Tuning the volume per atom of Fe7CoNi6 (P4/mmm) through the strain along [001] under uniaxial stress

The aim of this part of the work was to locate the strain along [001] under uniaxial stress for which the volume per atom of Fe7CoNi6 (P4/mmm) equals 10.703 Å³ within a tolerance of 0.004 Å³. The calculations were carried out with PBEsol in VASP. Since runs are possible only at -2.4, -1.2, 0, +1.2 and +2.4 %, the answer is restricted to these values.

The search started from 0 %, which gives a value of 10.723 Å³. It is known that stretching a crystal usually gives it more volume. As the current result was too high, this pointed to −1.2 % as the next setting, and the run there gave 10.706 Å³. The run at −1.2 % meets the target with a value of 10.706 Å³, concluding the search after two runs.